The target is an electron affinity of 3.861 eV, with a tolerance of 0.050 eV. There are 14 films that contain selenium to choose from. We calculate them one at a time, with PBE in the unnamed plane-wave code.

Here is a table of the band gap for all candidates. The values come from earlier calculations.

| candidate | crystal structure | film | band gap (eV) |
|---|---|---|---|
| SnPb4Te2Se3(11-20) | R3m | 6.7 Å | 0.60 |
| CdSe(11-20) | NiAs type | 10.2 Å | 0.74 |
| CoAuSe2C2(010) | Pc | 5.6 Å | 0.15 |
| Cd5Se4S(100) | Imm2 | 6.5 Å | 1.51 |
| Sc2GeTe3Se(100) | Imm2 | 8.7 Å | 0.51 |
| AlAgSe2(110) | I-42d | 8.5 Å | 1.69 |
| Pb2SeS(110) | P4mm | 15.3 Å | 0.79 |
| Sr3Ca3Ti6Se4O14(100) | – | 8 Å, Se at the surface | 0.94 |
| ZnBe3TeSe2S(010) | Cm | 11.4 Å | 1.69 |
| Sn2SeS(11-20) | R-3m | 4.2 Å | 1.33 |
| Cd2Hg3Te3Se2(010) | Cm | 6.9 Å | 0.95 |
| Sb4Te3Se3(110) | C2/m | 3.5 Å | 0.15 |
| MgZnSeS(11-20) | P3m1 | 12.1 Å | 2.35 |
| Ga2Ag2SeS3(110) | – | 8 Å, Se at the surface | 1.67 |

The band gap is a good guide here. For films that contain selenium, earlier results show that a larger band gap mostly means a smaller electron affinity. We choose candidates with this in mind. First we calculate Sb4Te3Se3(110). The result is 4.840 eV. The result is above what we want. We turn to Sn2SeS(11-20), which has a larger band gap of 1.33 eV. Its calculation gives 3.528 eV. By a straight line through the last two points, the target lies near 1.03 eV in band gap. Cd2Hg3Te3Se2(010) (0.95 eV) is nearest and gives 4.256 eV. After three runs, the search has not found the crystal it was looking for. The search rule and the results so far both point to a band gap between 0.95 eV and 1.33 eV. We checked the remaining candidates against this range. None of them falls inside it. For comparison, the closest result was 3.528 eV, for Sn2SeS(11-20).